At which biaxial strain in the (100) plane does the band gap of YBiSeO2 (Cmcm) come to 2.12 eV, within 0.01 eV? We answer this with mBJ calculations in VASP. The geometry of each crystal was first relaxed with HSE06. We can run the calculation at -1.2, 0, +1.2 and +2.4 %, and at no other setting.

At 0 %, the first run yields 2.30 eV. The result exceeds the target. We need a second point to see the trend. At +2.4 %, the value is 2.12 eV. This is within the tolerance. The search ends.